The density of TiCr3Al2C2 (P3m1) was to be brought to 5.070 g/cm³, within 0.007 g/cm³, by choice of the strain along [11-20] under uniaxial stress. The runs used PBEsol in Quantum ESPRESSO 7.5. Only the settings -2.4, -1.2, 0, +1.2 and +2.4 % were available for the runs.

The first run, at 0 %, gave 5.135 g/cm³. The next setting, +1.2 %, was chosen on the side indicated by the fact that stretching a crystal usually lowers its density, as the value so far was too high. It gave 5.100 g/cm³. A straight line through the last two runs reached the target at about +2.2 %. The nearest setting available, +2.4 %, gave 5.066 g/cm³. The result fell within the tolerance, and no further runs were needed.